# Biaxial strain in the (001) plane as a means of setting the mean nearest-neighbour distance of YSc5N6 (Pmmm)

The aim here is to find the biaxial strain in the (001) plane for which YSc5N6 (Pmmm) has a mean nearest-neighbour distance of 2.2332 Å, within 0.0020 Å, using PBEsol calculations in VASP. Runs are limited to -1.6, -0.8, 0, +0.8 and +1.6 %, and no intermediate settings are available.

At 0 %, the starting point, the result is 2.2416 Å. So far the value is too high. It is known that stretching a crystal usually moves its atoms apart. The search therefore moves to -0.8 %, which gives 2.2339 Å. The deviation from the target is now within the tolerance. In all, two runs were made.